## Control of lattice parameter a in KNaO (half-Heusler) by pressure

We determine, with PET-OMAD-S calculations in UPET, the pressure that brings the lattice parameter a of KNaO (half-Heusler) to 5.808 Å within 0.030 Å. Calculations are available only at 0, 5, 10, 15 and 20 GPa.

The first run, at 0 GPa, gives 6.000 Å. So far the value is too high. The next setting, 10 GPa, is chosen on the side indicated by the fact that pressure usually shortens the lattice parameters, and it gives 5.649 Å. The last two runs, joined by a straight line, point to about 5.5 GPa. At 5 GPa, the nearest available setting, the result is 5.794 Å. With 5.794 Å at 5 GPa, the target of 5.808 Å is met after three runs.